### Search among crystals of two elements for a target minimum direct gap

The search covers 14 crystals of two elements. Minimum direct gap is calculated successively with SOGGA in VASP 6.6.1 until a value within 0.10 eV of 1.81 eV is found. The mean nearest-neighbour distance of each candidate is known from earlier calculations:

\begin{tabular}{lr}
\hline
candidate & mean nearest-neighbour distance (Å) \\
\hline
BeO (P4\_2/mnm) & 1.617 \\
Al4C3 (R-3m) & 1.964 \\
WO3 (P6/mmm) & 1.903 \\
TiO2 (I4\_1/amd) & 1.928 \\
GeO2 (rutile) & 1.882 \\
BP (zinc blende) & 1.953 \\
SnO2 (rutile) & 2.063 \\
ZnTe (zinc blende) & 2.617 \\
Cu2O (Pn-3m) & 1.827 \\
ZnTe (P6\_422) & 2.649 \\
ZnTe (wurtzite) & 2.616 \\
ZnSe (zinc blende) & 2.433 \\
SiC (R3m) & 1.883 \\
PtS (P4\_2/mmc) & 2.298 \\
\hline
\end{tabular}

In earlier results for crystals of two elements, mean nearest-neighbour distance and minimum direct gap mostly move in opposite directions: a larger mean nearest-neighbour distance means a smaller minimum direct gap. This informs which candidate is tried. The first candidate is ZnTe (P6_422). Its minimum direct gap is 0.54 eV. The value is too low. ZnSe, whose mean nearest-neighbour distance is smaller at 2.433 Å, is calculated next and gives 1.29 eV. Linear estimate from the last two results: mean nearest-neighbour distance ≈ 2.283 Å. Nearest remaining candidate: PtS (2.298 Å), result 0.51 eV. For PtS, the deviation from the target increased despite the trend in mean nearest-neighbour distance. The rule of thumb does not hold in every case. Since the value is below the target, SnO2 is chosen for its smaller mean nearest-neighbour distance (2.063 Å). Result: 0.93 eV. This is too low, so a crystal with a smaller mean nearest-neighbour distance is next: SiC, with 1.883 Å. It gives 2.98 eV. Fitting a straight line to the last two points gives a mean nearest-neighbour distance of about 1.986 Å. Al4C3, at 1.964 Å, is the nearest match left. It yields 1.83 eV. Search complete: this crystal meets 1.81 eV.